The search covers 12 crystals of space group I4mm, looking for an effective electron mass of 0.68 mₑ with a tolerance of 0.02 mₑ. Each candidate is calculated separately with PBE in VASP 6.6.1.

For each candidate, the band gap is known from earlier calculations and appears in the following table.

\begin{tabular}{lr}
\hline
candidate & band gap (eV) \\
\hline
Na6PbO5 & 1.08 \\
Rb6PbO5 & 1.15 \\
La3ScCl4O4 & 3.98 \\
Zr2HfSnPb4O12 & 2.29 \\
Sc2AlGa2N5 & 0.38 \\
LaMgScO4 & 2.78 \\
YGaPbO4 & 1.59 \\
Cs2SnICl5 & 1.69 \\
NaYZnN2 & 0.92 \\
Li6PbO5 & 1.61 \\
Ge5Te3SeS & 0.30 \\
MgPb4Se4S & 0.74 \\
\hline
\end{tabular}

For crystals of space group I4mm, earlier results link a larger band gap with a larger effective electron mass in most cases, which indicates where to look next.

First, Sc2AlGa2N5 is calculated, giving an effective electron mass of 0.23 mₑ. A value that is too low calls for a larger band gap, so Rb6PbO5, whose band gap is 1.15 eV, is calculated next, giving 0.45 mₑ. From a linear estimate, the target should correspond to a band gap of about 1.96 eV. Next is Cs2SnICl5, whose band gap of 1.69 eV is nearest to that, giving 0.55 mₑ. Following a straight line through the two latest results, the target lies at a band gap near 2.39 eV, so Zr2HfSnPb4O12 (2.29 eV), the nearest remaining candidate, is tried and gives 0.34 mₑ. The step to Zr2HfSnPb4O12 led away from the target, against the rule of thumb, so the band gap cannot be the whole story. The search carries on. With the result below the target, the search moves to a larger band gap and takes LaMgScO4 (2.78 eV), which gives 0.68 mₑ. The search therefore ends here, with this crystal as the one sought.